### Search over strain along [001] under uniaxial stress for a target mean nearest-neighbour distance in ZrCo2Si2 (I4/mmm)

This search fixes the strain along [001] under uniaxial stress for which ZrCo2Si2 (I4/mmm) reaches a mean nearest-neighbour distance of 2.3746 Å, give or take 0.0006 Å. Calculations: PBE, VASP. The only settings we can calculate are -1.5, 0, +1.5 and +3 %.

Starting point +1.5 %. Result: 2.3785 Å. The current value is too high. Because stretching a crystal usually moves its atoms apart, the search continues with −1.5 % and gets 2.3709 Å.

We fit a straight line to the last two runs, which hits the target near 0.0 %. The run at 0 %, closest to that, gives 2.3744 Å. Done after three runs: 0 % yields 2.3744 Å, close enough to 2.3746 Å.